A target effective electron mass among crystals that contain gallium

The aim is to find which of 11 crystals that contain gallium has an effective electron mass of 0.22 mₑ, within 0.01 mₑ. The effective electron mass is calculated for one candidate at a time with r2SCAN in the unnamed plane-wave code.

The table below lists the minimum direct gap of every candidate, taken from earlier calculations.

| candidate | minimum direct gap (eV) |
|---|---|
| Al2GaInBN5 (R3m) | 1.5 |
| Sc2GaInO6 (P-6m2) | 3.2 |
| YAlGa6N8 (C2/m) | 0.7 |
| Sc2GaInO6 (R3) | 4.0 |
| ScGa5N6 (R3) | 2.6 |
| Sc4AlGaAs6 (P3m1) | 1.2 |
| GaIn3SbP3 (R3m) | 0.4 |
| Ga3InN4 (Cm) | 1.4 |
| Ga2In3As2P3 (Imm2) | 0.8 |
| MgAlGaSe4 (I-4) | 2.9 |
| LuGaO3 (R3c) | 4.3 |

Earlier results for crystals that contain gallium show that those with a larger minimum direct gap mostly have a larger effective electron mass. This was used to guide the choice of the next candidate.

Al2GaInBN5 is calculated first, with a result of 0.30 mₑ.

The value lies above the target. The next candidate, YAlGa6N8, has a smaller minimum direct gap of 0.7 eV and gives 0.22 mₑ.

This crystal meets the target within the tolerance, which ended the search after two runs.